Searching crystals of space group I4/mmm for a target transverse speed of sound

Which of 13 crystals of space group I4/mmm has a transverse speed of sound of 2.533 km/s, within 0.090 km/s? The transverse speed of sound is calculated with PET-OMat-S in UPET 0.3.1, one candidate at a time.

Previous calculations provide the volume per atom of each candidate. They are listed in the table below.

```
candidate    volume per atom (Å³)
Ag5Au4                     17.824
Na3AuCl4                   22.702
YIn4N5                     13.458
Fe2CoCu                    11.513
AlCuPd2                    13.932
Ni8W                       11.245
HgPb2Te2Se                 32.730
MgHf4ZnI2N6                15.160
Cu4Ag3                     14.383
TiNb2N3                    10.633
Hf2WC3                     11.739
Ag3AuCl4                   22.232
AlInCoNi                   13.736
```

To choose among the candidates, we use what earlier results for crystals of space group I4/mmm show: a larger volume per atom mostly comes with a lower transverse speed of sound. The first candidate is Ni8W, with a transverse speed of sound of 2.942 km/s. Because this is too high, we try AlCuPd2, which has a larger volume per atom (13.932 Å³), and obtain 2.479 km/s. The search ends with this crystal, after two runs.